Here the task is to find the pressure that brings the volume per atom of TiGeO4 (F-43m) to 21.992 Å³, with a tolerance of 0.060 Å³. The runs are done with rigid-ion Morse in LAMMPS 22 Jul 2025. I can only run the calculation at 0, 1.5, 3, 4.5 and 6 GPa, so I will restrict the search to these settings.

Starting at 6 GPa, I find 20.903 Å³. So far the result is too low, and I know that pressure lowers the volume per atom. That points me to 4.5 GPa. It gives 21.155 Å³. If the value changed linearly, the target would be reached at about -0.5 GPa. The closest available setting is 0 GPa. It gives 22.017 Å³. This is close enough to the target of 21.992 Å³, and the search ends after three runs.